Which pressure gives NbWSi3Ge (Cm) the wanted density

Here is how I found the pressure at which NbWSi3Ge (Cm) has a density of 8.61 g/cm³, to within 0.02 g/cm³. All runs were done with PBEsol in CP2K. The settings open to us are 0, 2, 4 and 8 GPa, and no other values can be run.

The first run, at 0 GPa, gave 8.30 g/cm³. The value so far was too low, and since pressure raises the density, the next setting had to lie on the side that corrects this. I chose 4 GPa, which gave 8.47 g/cm³. A linear estimate from the last two runs gives roughly 7.3 GPa, and since 8 GPa is the nearest available setting, I ran that and obtained 8.62 g/cm³. Since this lies within the tolerance, the search was complete after three runs.